**The pressure at which Cu2O (Pn-3m) reaches a desired volume per atom**

To find where the volume per atom of Cu2O (Pn-3m) comes to 12.14 Å³, within 0.06 Å³, we vary the pressure and calculate each setting with PET-OMat-S+D3(BJ) in UPET 0.3.1. Only the settings 0, 4, 8, 12 and 16 GPa are available for calculation.

The first run, at 0 GPa, gives 12.66 Å³. So far the result is too high, and physics points the way: pressure lowers the volume per atom. The search therefore tries 4 GPa and obtains 12.29 Å³. The change moved the result toward the target but not all the way. A run at 8 GPa gives 11.97 Å³. The target of 12.14 Å³ falls in the gap between neighbouring settings 4 GPa and 8 GPa, and both results miss it by more than the tolerance. The search therefore settles on the nearer one, 4 GPa, with 12.29 Å³, and notes that a straight line between the two results meets the target at about 5.9 GPa.